We look for the strain along [100] under uniaxial stress that brings the transverse strain of Zr2HfNbO8 (Pmm2) to 0.720 % (tolerance 0.100 %), calculating with PBEsol in VASP 6.6.1. Settings available for runs: -3, -1.5, +1.5 and +3 %. Intermediate values are not covered.

The search begins at −1.5 %, with a result of 0.511 %.

A crystal that is stretched in one direction usually shrinks across it. With the value so far too low, the search continues at −3 %, which yields 1.055 %.

No setting reaches the target. −3 % and −1.5 % are neighbouring settings whose results bracket 0.720 %, but neither lies within the tolerance. The closer one is −1.5 %, with 0.511 %. A straight line between the two results reaches the target at about −2.1 %.